### Adjustment of share of Mo replaced by V to set the shear modulus of Mo (bcc)

The share of Mo replaced by V at which Mo (bcc) has a shear modulus of 50.71 GPa (tolerance 7.00 GPa) is determined from a series of r2SCAN calculations with VASP. Calculations are available only at 0, 25, 50, 75 and 100 %.

At 100 %, the calculation yields 29.99 GPa.

The value from the first run, taken at the outermost setting, was too low. This left one side of the range open, and 50 % was tried next, with the result 64.68 GPa.

A straight line through the last two runs reaches the target at about 70 %. The nearest available setting is 75 %, which gives 31.53 GPa.

No available setting reaches 50.71 GPa within the tolerance. The two results that enclose it come from the neighbouring settings 50 % and 75 %. 50 % is the closer one, with 64.68 GPa. Linear interpolation places the target at about 61 %.